To find where the in-plane stress of HfTi3O8 (Cmmm) equals -18.6 GPa within 2.0 GPa, we vary the biaxial strain in the (100) plane and calculate each setting with SevenNet-l3i5+D3(BJ) in SevenNet 0.13.0. We compute this quantity only at -3, -1.5, +1.5 and +3 %.

We start at +3 % and obtain 14.4 GPa. So far the value is too high. The known trend that more stretching needs more tensile stress points toward +1.5 %, and the run there produces 7.8 GPa. A linear estimate from the last two runs puts the target near -4.5 %, so we run at -3 %, the closest available setting, and obtain -18.5 GPa. This result lies within the tolerance, and the search ends.